### The strain along [010] under uniaxial stress at which SiGeN2O (P2_1) reaches a target band gap

At which strain along [010] under uniaxial stress does the band gap of SiGeN2O (P2_1) reach 3.486 eV, within 0.007 eV? PBE calculations in VASP answer this. The set of possible settings consists of -2, -1, 0, +1 and +2 % and nothing in between.

We begin with 0 %. The result is 3.464 eV. The result lies below the target. To find the direction, we run at −2 %, which yields 3.507 eV. A straight line through the last two runs reaches the target at about −1.0 %. The nearest available setting, −1 %, gives 3.489 eV. That is close enough to the target 3.486 eV, and the search ends. It takes three runs in total.